We seek, among 10 crystals of space group P-1, one whose band gap is 1.89 eV within 0.10 eV, calculating the band gap of one candidate at a time with PBE in Quantum ESPRESSO 7.5. Structures: relaxed with PBEsol before these calculations. Already available for all candidates is the mean atomic mass:

\begin{tabular}{lr}
\hline
candidate & mean atomic mass (u) \\
\hline
Ba3Sn2B6O16 & 35.9 \\
La4ScIn3O12 & 56.9 \\
Na2ZrSe3 & 62.4 \\
Ti2GeSnO8 & 34.6 \\
Ta2NbWSe8 & 105.9 \\
Al3In2 & 62.1 \\
TiSnSe4O12 & 37.5 \\
Na2SnSe3 & 66.9 \\
Ta4S5O5 & 68.9 \\
V2O5 & 26.0 \\
\hline
\end{tabular}

Among crystals of space group P-1, a higher mean atomic mass has mostly gone with a smaller band gap in earlier results. The choice of candidate follows this trend. The first candidate is Al3In2. Its band gap: 0.00 eV. Too low. Next candidate, lower in mean atomic mass: V2O5 (26.0 u), with 1.90 eV. The target is 1.89 eV, and this crystal meets it. Total: two runs.